### Finding the biaxial strain in the (0001) plane that gives Al2PN (P3m1) a target density

We search for the biaxial strain in the (0001) plane that brings the density of Al2PN (P3m1) to 2.663 g/cm³ ± 0.008 g/cm³. All runs use PET-OMat-S in UPET 0.3.1. The available settings are -2, -1, 0, +1 and +2 %. No other settings can be run.

The search begins at 0 %, which gives 2.693 g/cm³. So far the value is too high. We know that stretching a crystal usually lowers its density. The search therefore moves to +1 % and obtains 2.658 g/cm³. This is within the tolerance, so the search ends.